Target: a volume per atom of 24.1 Å³, with a tolerance of 0.5 Å³, from a pool of 13 crystals that contain chromium. We calculate candidates one by one with PBE in VASP. We already have the mean atomic mass of each candidate, shown below.

| candidate | structure | mean atomic mass (u) |
|---|---|---|
| V2CrSbC | Cmcm | 57.5 |
| Tb2Cr6AsP4 | I4/mmm | 63.7 |
| CrMoS6 | Fm-3m | 42.5 |
| CrCoIrPb | F-43m | 127.6 |
| Hf3Cr2Ga6 | Pmmn | 96.2 |
| TaCrN2 | P3m1 | 65.2 |
| HfCrC | Pnma | 80.8 |
| SrCaCr2Bi4 | P4mm | 133.5 |
| CrNiP | Pnma | 47.2 |
| Lu5Cr2In4 | Pbam | 130.7 |
| PrHo2Cr6Bi6 | C2 | 135.8 |
| Cr8Fe15C6 | Fm-3m | 45.7 |
| Cr2Mo4B | Fd-3m | 71.2 |

Among crystals that contain chromium, a higher mean atomic mass has mostly gone with a larger volume per atom in earlier results. That guides which candidate we try.

For Cr2Mo4B, the first candidate, the volume per atom is 13.5 Å³. That is too low, so the next pick has a higher mean atomic mass: SrCaCr2Bi4, at 133.5 u. It gives 29.4 Å³. Too high. We move to a lower mean atomic mass and take Hf3Cr2Ga6, with 96.2 u, which gives 16.3 Å³. From the last two results, a straight line gives a mean atomic mass of about 118.4 u. Closest among the rest is CrCoIrPb at 127.6 u, which gives 15.6 Å³. CrCoIrPb broke the pattern and moved away from the target. Mean atomic mass is only a guide, and we continue the search. Since that is too low, we choose Lu5Cr2In4, with a higher mean atomic mass of 130.7 u, and obtain 23.6 Å³. So this crystal is the one we were looking for.